Locating the biaxial strain in the (0001) plane that yields a desired density for ScNbC2 (R-3m)

Using the unnamed code with PBE, we search for the biaxial strain in the (0001) plane that brings the density of ScNbC2 (R-3m) to 5.66 g/cm³ within 0.01 g/cm³. Runs can be carried out only at -0.5, 0, +0.5 and +1 %, with no intermediate settings.

A first calculation at 0 % returns 5.70 g/cm³. The value obtained so far is too high. It is known that stretching a crystal usually lowers its density, so the search moves to +1 % and obtains 5.62 g/cm³. Drawing a straight line through the last two results points to about +0.50 %. The run at +0.5 %, closest to this, gives 5.66 g/cm³. The result is close enough to the target of 5.66 g/cm³, so no further runs are needed.